The task is to find which of 12 crystals of space group Cc has a longitudinal speed of sound of 4.00 km/s, within 0.20 km/s. The longitudinal speed of sound is calculated for one candidate at a time with PET-MAD-S 1.6 in UPET 0.3.1.

Earlier calculations provide the mean nearest-neighbour distance for the candidates as follows.

| candidate | mean nearest-neighbour distance (Å) |
|---|---|
| SrLa2P2Cl2 | 2.884 |
| ZnHg2Te3 | 2.711 |
| BaSeS | 2.588 |
| HfSi3Ge2N8 | 1.768 |
| AlGaS3 | 2.234 |
| TiWO5 | 1.799 |
| Ga2TeSeS | 2.390 |
| Cu2HgSiTe3Se | 2.496 |
| ZrTi3Si4 | 2.488 |
| InAuS3 | 2.403 |
| AlAuS3 | 2.352 |
| GaCuTeS | 2.369 |

In crystals of space group Cc, the longitudinal speed of sound is mostly lower when the mean nearest-neighbour distance is larger, as earlier results show. The search uses this trend to pick candidates.

For AlGaS3, the first candidate, the result is 4.92 km/s.

The result is too high, so the next candidate has a larger mean nearest-neighbour distance: InAuS3, with 2.403 Å. It gives 2.86 km/s.

Drawing a straight line through the last two results places the target near a mean nearest-neighbour distance of 2.309 Å. Next is AlAuS3 (2.352 Å), which gives 3.86 km/s.

The result is close enough to the target, and the search stops at this crystal.